In this exercise, the maximum zone-centre phonon frequency without LO shift of 8 crystals of two elements is calculated one at a time with revPBE in SIESTA 5.4.2 until one comes within 6 cm⁻¹ of 430 cm⁻¹. The following table gives the mean atomic mass, which is known in advance for all candidates:

```
candidate            mean atomic mass (u)
ZrRu (CsCl type)                       96
TiAl (P4/mmm)                          37
HfTa2 (cubic Laves)                   180
Al2Ru (P-3m1)                          52
AlAg (CsCl type)                       67
HfV2 (cubic Laves)                     93
AlP (zinc blende)                      29
RuSi (CsCl type)                       65
```

In earlier results for crystals of two elements, crystals with a higher mean atomic mass mostly show a lower maximum zone-centre phonon frequency without LO shift. That is the rule used here to select candidates.

As a first candidate, Al2Ru gives 343 cm⁻¹.

Since the result is too low, we pick a crystal with a lower mean atomic mass, namely AlP (29 u), and get 432 cm⁻¹.

Here the search ends, since this is the crystal we wanted.